At which strain along [111] under uniaxial stress does AlN (zinc blende) reach a birefringence of 0.0145, within 0.0009? Runs with PBE in Quantum ESPRESSO answer this. The grid of settings is fixed at -0.75, 0, +0.75 and +1.5 %, so every run has to use one of these.

At 0 % the result is 0.0000. Result too low, direction unknown. At -0.75 %: -0.0047. The result moved away from the target, so +0.75 %, on the other side, is next: 0.0070. The last two runs put the target at about +1.71 % on a straight line. The closest setting, +1.5 %, gives 0.0140. This result is close enough to 0.0145, and the search ends.

Below is each run from this entry, listed in the order it was made.

```
strain (%)  birefringence, extraordinary less ordinary index
0                                                     0.0000
-0.75                                                -0.0047
0.75                                                  0.0070
1.5                                                   0.0140
```